The task is to find the biaxial strain in the (001) plane that gives Zr3Hf2O10 (I4/mmm) a minimum direct gap of 3.3 eV. The result may differ from the target by 0.1 eV. Each run uses PBEsol in VASP 6.6.1. We can run calculations at the following settings only: 0, +1.2, +2.4 and +3.6 %.

The first run is at 0 %. It gives 3.5 eV. With the starting setting at the edge of what is available and its result above the target, the search can only proceed in one direction. It moves to +1.2 %, where the calculation returns 3.3 eV. The result falls inside the tolerance. The search is complete.